Choosing the biaxial strain in the (0001) plane that gives Sc3Ga2InN6 (P3m1) a wanted density

The task is to find the biaxial strain in the (0001) plane that gives Sc3Ga2InN6 (P3m1) a density of 6.27 g/cm³. The result may differ from the target by 0.02 g/cm³. Each run uses r2SCAN+rVV10+SOC in the unnamed code. The only settings that can be computed are -3.6, -2.4, -1.2 and 0 %.

The search starts at 0 %. The result is 6.04 g/cm³. At this point the value is too low. The relevant fact is that stretching a crystal usually lowers its density. This points to −1.2 % as the next setting. The run gives 6.15 g/cm³. The last two runs define a straight line. That line meets the target at about −2.5 %. The next run is at the nearest available setting, −2.4 %, and gives 6.27 g/cm³. This is within the tolerance of the target. The search stops here.